The target is a volume per atom of 8.503 Å³ (within 0.010 Å³) for BN (P6_3/mmc). Calculations with LDA in Quantum ESPRESSO 7.5 locate the required strain along [1-100] under uniaxial stress. Runs are available at -3.6, -2.4, -1.2 and 0 % and at no intermediate values.

The first run, at 0 %, gives 8.755 Å³. The value so far is too high. Since stretching a crystal usually gives it more volume, the next run uses −2.4 % and gives 8.583 Å³.

A straight line through the last two runs reaches the target near −3.5 %. The nearest available setting, −3.6 %, gives 8.498 Å³. This lies within the tolerance of the target, so the search ends after three runs.